Finding the thickness of a film with (001) faces that gives a target surface energy for NiSi (P2_13)

For NiSi (P2_13), I searched for the thickness of a film with (001) faces that gives a surface energy of 0.89 J/m² within 0.01 J/m², using PBE in Quantum ESPRESSO. The setting can only take the values 4.5, 6.8, 9 and 11.3 Å.

A first run at 4.5 Å yields 0.95 J/m².

Result of the first run is too high, and it was taken at the outermost setting. The search therefore continues on the only side left, with 6.8 Å, giving 0.89 J/m². That is within the tolerance of the target, so the search stops here after two runs.